# Tuning the volume per atom of NiCuS2 (P3m1) through the share of S replaced by Se

We vary the share of S replaced by Se for NiCuS2 (P3m1). The goal is a volume per atom of 18.5 Å³, within 0.1 Å³. The calculations use r2SCAN in the unnamed code. The calculations can be done only at 0, 16.7, 50, 83.3 and 100 %.

The first setting tried is 16.7 %. It yields 16.1 Å³.

The result is below the target. We do not yet know the direction. A second run at 50 % gives 17.0 Å³.

The last step went the right way but not far enough. So we go further, to 83.3 %. It gives 18.0 Å³.

Draw a straight line through the last two results. It meets the target near 100 %. The closest setting we can use is 100 %, which gives 18.5 Å³.

This result matches 18.5 Å³ within the tolerance. So the search is complete.